# Finding the biaxial strain in the (0001) plane that gives Ge (P6_3/mmc) a target mean nearest-neighbour distance

The study seeks the biaxial strain in the (0001) plane at which Ge (P6_3/mmc) has a mean nearest-neighbour distance of 2.4452 Å, within 0.0020 Å. We run PBEsol in Quantum ESPRESSO 7.5 to find it. Runs are available at -0.75, 0, +0.75 and +1.5 % and at no other setting.

At +0.75 %, the first calculation yields 2.4640 Å.

It is known that stretching a crystal usually moves its atoms apart. As the present result is too high, the search continues with 0 % and finds 2.4527 Å.

The last two runs define a straight line that hits the target at about -0.50 %. We calculate at the nearest available setting, -0.75 %, which gives 2.4404 Å.

The search ends without a suitable setting. The target of 2.4452 Å lies between the results for -0.75 % and 0 %, which are neighbours, but neither falls within the tolerance. The closest is -0.75 %, with 2.4404 Å, and a straight line between the two results reaches the target at about -0.46 %.